Our target is a mean nearest-neighbour distance of 2.056 Å for TiVMoN3 (Imm2), within 0.001 Å. We vary the pressure and calculate each setting with r2SCAN in VASP 6.6.1. We treat the settings as a discrete list: 0, 3, 6 and 9 GPa. A run at any value outside this list is not possible.

At 0 GPa, our first run yields 2.067 Å.

The last value is too high, and pressure usually brings the atoms closer together. So we step to 6 GPa, where the calculation returns 2.056 Å. That value lies close enough to the target, 2.056 Å, and we stop after two runs.